We are looking for an effective hole mass of 0.46 mₑ, within 0.09 mₑ, among 15 crystals of three elements. The effective hole mass is calculated for one crystal at a time, with PBE in CP2K. For each candidate, the band gap is known from earlier calculations and is shown in the table.

| candidate | structure | band gap (eV) |
|---|---|---|
| CaSnS3 | R3m | 0.33 |
| Al4InSb5 | R3m | 0.64 |
| Ti3GeO8 | C2/m | 1.32 |
| ZrSi5C6 | P3m1 | 0.69 |
| ZrHfSe4 | I4_1/a | 0.61 |
| Al2B3Sb5 | C2 | 0.75 |
| Zr3Si3N8 | R3 | 2.44 |
| Al3In2As5 | R3m | 0.54 |
| HfTi3O8 | P2/m | 1.90 |
| GeSiC2 | P-4m2 | 1.59 |
| CdCO3 | R-3c | 2.60 |
| Li4AgCl5 | R-3m | 3.15 |
| MnCd4S5 | P3m1 | 0.31 |
| Y3Si6N11 | P4bm | 3.07 |
| SrPbO3 | Cmcm | 0.57 |

Earlier results for crystals of three elements show that those with a larger band gap mostly have a larger effective hole mass. We use this to guide the choice.

We start with CaSnS3, which gives 1.01 mₑ. Since the result exceeds the target, the next candidate has a smaller band gap. This is MnCd4S5 (0.31 eV), which gives 0.41 mₑ. So this crystal is the one we were looking for.